The biaxial strain in the (001) plane that gives La2TeO2 (I4/mmm) a chosen isotopically pure lattice thermal conductivity at 300 K

The target is an isotopically pure lattice thermal conductivity at 300 K of 4.0 W/(m K) for La2TeO2 (I4/mmm), within 0.2 W/(m K). The setting to vary is biaxial strain in the (001) plane. Each run uses PBEsol in VASP. The settings at which a calculation may be performed are restricted to 0, +1.5, +3 and +4.5 %.

The search begins at 0 %. There the value is 8.3 W/(m K).
An end setting was tried first, and the value was too high. The remaining settings all lie on one side of it. Next comes +1.5 %, which gives 6.9 W/(m K).
A linear estimate from the last two runs points to about +4.6 %. The run at +4.5 % is the nearest possible. Its value is 4.0 W/(m K).
The target is met within the tolerance. That ends the search after three runs.